Among 10 crystals that contain cobalt, one with a density of 7.38 g/cm³, within 0.20 g/cm³, was sought. The density was calculated for one candidate at a time with VASP at the PBEsol level.

The table below gives the previously known mean atomic mass of each candidate.

\begin{tabular}{lrr}
\hline
candidate & structure & mean atomic mass (u) \\
\hline
Co2Pd & Immm & 75 \\
Zr4Co4Bi3Sb & P-43m & 112 \\
TaAlCo2 & P4/mmm & 81 \\
Li4Fe3CoS8 & R-3m & 32 \\
Co4NiSi10 & Immm & 38 \\
CoNiCu2 & P4mm & 61 \\
ScTiCo4 & F-43m & 55 \\
InCoO3 & cubic perovskite & 44 \\
MnFeCo3Pt3 & R-3m & 109 \\
Co2Pd & P4/mmm & 75 \\
\hline
\end{tabular}

Earlier results for crystals that contain cobalt show that those with a higher mean atomic mass mostly have a higher density. This is used to guide the choice of candidates. Co2Pd (Immm) was calculated first, yielding a density of 10.40 g/cm³. The value exceeds the target. Accordingly, ScTiCo4, whose mean atomic mass is lower at 55 u, was calculated next and yielded 7.45 g/cm³. This crystal is therefore the one that was sought, and the search is ended.